# Search over thickness of a film with (11-20) faces for a set electron affinity in ZnCd3Se2S2 (R3m)

The question is at what thickness of a film with (11-20) faces the electron affinity of ZnCd3Se2S2 (R3m) reaches 4.25 eV, to within 0.03 eV. It is answered by calculations with PBEsol in Quantum ESPRESSO. Worth bearing in mind that runs are limited to 4.1, 6.2, 8.2 and 10.3 Å.

Starting at 10.3 Å, the result is 4.33 eV.

Value too high on the first run, at the limit of the range. With only one side left to try, 8.2 Å is the obvious next step. It returns 4.26 eV. This meets the target of 4.25 eV to within the tolerance, and the search ends.